The search covers 13 crystals of four elements, looking for one with a density of 6.48 g/cm³, within 0.20 g/cm³. Each candidate is calculated separately with LDA in VASP. The mean atomic masses of all candidates are known from the start:

| candidate | structure | mean atomic mass (u) |
|---|---|---|
| Zn3CdTe2Se2 | Pm | 90.2 |
| Zn3Be3FeCo | P-4m2 | 42.2 |
| MgZn3CdS5 | R3m | 49.3 |
| K4IBrCl2 | P2/c | 54.3 |
| Sr2NbPbO6 | Fm-3m | 57.1 |
| Sr2HfPbO6 | Fm-3m | 65.7 |
| CsHgSbSe3 | Cmc2_1 | 115.4 |
| SiGeSnO6 | P2 | 35.0 |
| NaSrTa2O6 | Cmmm | 56.9 |
| V2ZnCdO7 | C2 | 35.6 |
| Ti2VC2N | I4mm | 30.8 |
| In2BAsP2 | P-3m1 | 62.9 |
| Sc2TiGeO6 | R3 | 30.6 |

Earlier results for crystals of four elements show that those with a higher mean atomic mass mostly have a higher density. This guides the choice of the next candidate.

1. The search starts with MgZn3CdS5, whose density turns out to be 4.03 g/cm³.
2. That is too low, so the next candidate should have a higher mean atomic mass: Zn3CdTe2Se2, at 90.2 u. It gives 5.86 g/cm³.
3. Since the result is too low, the search turns to CsHgSbSe3, whose mean atomic mass is higher at 115.4 u. Its result is 6.44 g/cm³.

That is close enough to the target to end the search, after three runs, with this crystal.